Finding the biaxial strain in the (0001) plane that gives TaWSeS3 (P3m1) a chosen in-plane stress

This section searches for the biaxial strain in the (0001) plane that gives TaWSeS3 (P3m1) an in-plane stress of -2.985 GPa, within 0.500 GPa, using PBE+D3(BJ) in VASP 6.6.1. In this workflow the setting can take the values -2, -1, +1 and +2 % and nothing in between.

We start at -2 % and obtain -5.717 GPa. The next run uses +1 %. It was chosen because the value so far is too low and because more stretching needs more tensile stress. The result is 2.495 GPa.

A linear estimate based on the last two runs points to about -1.0 %. At -1 %, the closest setting available, we obtain -2.800 GPa. This meets the target within the tolerance, and the search is complete after three runs.